# Which of the crystals that contain nitrogen meets a target shear modulus

Here the question is which of 11 crystals that contain nitrogen reaches a shear modulus of 33.8 GPa, within 6.0 GPa. We answer it by calculating one candidate after another with GFN1-xTB in tblite.

Earlier calculations give the volume per atom of each candidate, as the table below lists.

| candidate | structure | volume per atom (Å³) |
|---|---|---|
| Al4Ga2As5N | P3m1 | 20.618 |
| ZrSi4GeN8 | I-4 | 11.216 |
| GaIn3AsN3 | Amm2 | 18.108 |
| B4PN3 | Pm-3m | 7.020 |
| Ga3SbN4 | Pm | 13.295 |
| B2PN | I-42d | 8.678 |
| B5P4N | Cm | 10.619 |
| Si5PbN8 | R-3m | 9.752 |
| AlB3P2N2 | R3m | 10.486 |
| Al2In3P4N | R3m | 22.599 |
| Al4As2PN | I-4 | 18.625 |

The choice follows a trend from earlier results for crystals that contain nitrogen: those with a larger volume per atom mostly have a lower shear modulus.

1. The search starts with B2PN, whose shear modulus comes out at 205.2 GPa.
2. To bring the result down, the next candidate is Al2In3P4N, whose volume per atom of 22.599 Å³ is larger. It gives 26.7 GPa.
3. The linear estimate from the two latest results points to a volume per atom near 22.045 Å³. The closest remaining candidate is Al4Ga2As5N, at 20.618 Å³, which yields 25.7 GPa.
4. Contrary to the rule of thumb, Al4Ga2As5N takes the result further from the target. The volume per atom evidently does not decide everything, and we continue. Since the value is too low, the search moves to Al4As2PN, whose volume per atom is smaller at 18.625 Å³. Its result is 35.1 GPa.

This meets the target of 33.8 GPa, so this crystal is the one sought.